To find a crystal among 9 crystals of space group P4mm that contain oxygen with a volume per atom of 12.43 Å³ (within 0.20 Å³), I calculated candidates one at a time using rev-vdW-DF2 in VASP 6.6.1. The mean atomic mass is already known for every candidate, as listed below.

```
candidate,mean atomic mass (u)
CdSn5O6,66.8
Ge3Sn5O8,58.7
LiPO2,17.5
LiSbO2,40.2
CaCdSnO3,53.2
LiBiO2,62.0
Mg2ZnCdO4,36.3
LiAsO2,28.5
MgCu3O4,34.9
```

Earlier results for crystals of space group P4mm that contain oxygen show that those with a higher mean atomic mass mostly have a larger volume per atom, which helps guide the choice.

A first run on LiPO2 yields 11.08 Å³. Since the result is below the target, I picked LiAsO2, with a higher mean atomic mass of 28.5 u, and got 12.20 Å³. From a linear estimate, the target should be near a mean atomic mass of 30.8 u. Among the remaining crystals, MgCu3O4 (34.9 u) is closest and gives 12.32 Å³. It falls within the tolerance, so the crystal has been found.